**Searching crystals that contain molybdenum for a target minimum direct gap**

The aim is to find, among 10 crystals that contain molybdenum, one whose minimum direct gap comes to 1.00 eV, within 0.04 eV. I ran SCAN in VASP for one candidate at a time. All structures come from an earlier relaxation with rev-vdW-DF2, and I used them as they were.

The mean atomic mass of each candidate was already known. I list it below.

| candidate | mean atomic mass (u) |
|---|---|
| MoSe2 (R3m) | 85 |
| WMoTe4 (Cm) | 132 |
| WMoTeSe3 (P3m1) | 107 |
| MoTe2 (R3m) | 117 |
| WMoTe4 (P-6m2) | 132 |
| WMoO6 (Pm) | 47 |
| MoO3 (Cmcm) | 36 |
| Mo4Te7Se (Pm) | 113 |
| CrMoO6 (P2_1/m) | 30 |
| W3MoTe8 (Imm2) | 139 |

I chose candidates using a trend from earlier results for crystals that contain molybdenum. Within this group, a higher mean atomic mass is mostly accompanied by a smaller minimum direct gap.

I calculated MoSe2 first. The result was 1.58 eV.

The result was above the target, so the next run was WMoTe4 (Cm), with its higher mean atomic mass of 132 u. It gave 1.06 eV.

Following a straight line through the last two results leads to a mean atomic mass of about 137 u. I ran W3MoTe8, the nearest remaining candidate at 139 u, and obtained 1.02 eV.

Since this result is within the tolerance, I stopped here. This is the crystal the search was for.